The mean nearest-neighbour distance of WMoSe2S2 (P-6m2) as a function of pressure

For WMoSe2S2 (P-6m2), we seek the pressure that brings the mean nearest-neighbour distance to 2.4439 Å, allowing a deviation of 0.0010 Å. The values come from VASP calculations with PBE+D3(BJ). Calculations are available at 0, 2, 4, 6 and 8 GPa and at no other settings.

A first calculation is made at 4 GPa and returns 2.4559 Å. So far the result is too high. It is known that pressure usually brings the atoms closer together, and this points the search toward 6 GPa. The value there is 2.4499 Å.

The linear estimate from the last two runs is about 8.0 GPa, and the nearest available setting, 8 GPa, yields 2.4443 Å. With this result inside the tolerance, the search stops here, having taken three runs.